**Searching films with (11-20) faces for a wanted surface energy**

Goal: a surface energy of 1.233 J/m², within 0.090 J/m², among 12 films with (11-20) faces. The surface energy comes from SevenNet-l3i5 calculations in SevenNet, one candidate at a time.

For each candidate, the table below lists the mean nearest-neighbour distance from earlier calculations.

```
candidate       crystal structure    film  mean nearest-neighbour distance (Å)
GaInAs2(11-20)               P3m1   8.4 Å                                 2.52
TaN(11-20)                WC type  10.2 Å                                 2.17
Al2TeC(11-20)                 R3m  10.8 Å                                 2.08
ZnHgSeS(11-20)               P3m1  10.1 Å                                 2.45
ZnAu(11-20)             NiAs type   8.1 Å                                 2.65
HfTaO4(11-20)                R-3m   5.3 Å                                 2.06
ZnHgSe2(11-20)               P3m1   6.2 Å                                 2.50
Hf2SN2(11-20)            P6_3/mmc   5.3 Å                                 2.15
VN(11-20)                 WC type   8.1 Å                                 2.00
CaCuP(11-20)             P6_3/mmc   6.0 Å                                 2.48
KYF4(11-20)                  R-3m   8.1 Å                                 2.27
Al4AsP3(11-20)                R3m   3.9 Å                                 2.34
```

For films with (11-20) faces, earlier results suggest that a larger mean nearest-neighbour distance mostly goes with a lower surface energy, and the choice of candidates follows this.

First candidate: KYF4(11-20), with a surface energy of 0.381 J/m². The result is below the target. I turn to a crystal with a smaller mean nearest-neighbour distance, Al2TeC(11-20) (2.08 Å), which gives 0.465 J/m². The value falls short, so I move to VN(11-20), where the mean nearest-neighbour distance is smaller (2.00 Å). It gives 3.036 J/m². The last two results, on a straight line, call for a mean nearest-neighbour distance near 2.06 Å. HfTaO4(11-20) comes closest with 2.06 Å and gives 1.253 J/m². With this, the crystal that meets the target of 1.233 J/m² is found, and the search ends.